Using PBE in GPAW, we calculate the longitudinal speed of sound of PbS (rock salt) at several values of the share of S replaced by Te until it reaches 3.09 km/s, within 0.03 km/s. Here the available settings are 0, 25, 50, 75 and 100 %, and results exist for no others.

Starting at 50 %, the result is 3.19 km/s. Since the result is too high and a single point gives no direction, a second run at 75 % is needed. It yields 3.07 km/s.

That is close enough to the target, and the search is complete after two runs. Interpolating between the runs, we estimate that a value of exactly 3.09 km/s would lie at about 70.8 %.